Sought: the thickness of a film with (11-20) faces that gives BaSi2 (P6/mmm) a work function of 3.17 eV ± 0.01 eV. Method: PW91. Program: GPAW. Structures: relaxed with PBEsol prior to the calculations reported here. Calculations are available only at 4.1, 6.2, 8.2 and 10.3 Å.

At 6.2 Å, the calculation yields 3.25 eV. Above target, direction unknown. A second run at 8.2 Å gives 3.17 eV. This is within the tolerance of the target, and the search ends.